Which of 13 sheets that contain molybdenum has an ionisation energy of 4.82 eV, to within 0.10 eV? The ionisation energy is obtained candidate by candidate from rVV10 calculations in the unnamed plane-wave code.

Earlier calculations give the mean nearest-neighbour distance of each candidate, as listed in the following table.

| candidate | form | mean nearest-neighbour distance (Å) |
|---|---|---|
| WMoO6 | 2 layers | 1.7906 |
| WMoTe2S2 | 2 layers | 2.5437 |
| W2MoS6 | single layer | 2.4354 |
| MoO3 | 3 layers | 1.7771 |
| WMoTe3S | 2 layers | 2.5985 |
| CoMoTeO6 | 2 layers | 1.8757 |
| WMoTe4 | 2 layers | 2.7647 |
| MoSeS | 2 layers | 2.4764 |
| WMoSe4 | single layer | 2.5680 |
| MoTe4Br | single layer | 2.8184 |
| VMoO5 | single layer | 1.7293 |
| MoTeSe | 2 layers | 2.6415 |
| MoSe2 | single layer | 2.5676 |

Earlier results for sheets that contain molybdenum show that those with a larger mean nearest-neighbour distance mostly have a lower ionisation energy. This trend guides the choice of candidates.

WMoTe3S is taken first and gives 5.24 eV. As the result exceeds the target, the next candidate has a larger mean nearest-neighbour distance. This is WMoTe4, at 2.7647 Å, which gives 4.89 eV. This crystal thus meets the target of 4.82 eV within the tolerance and ends the search after two runs.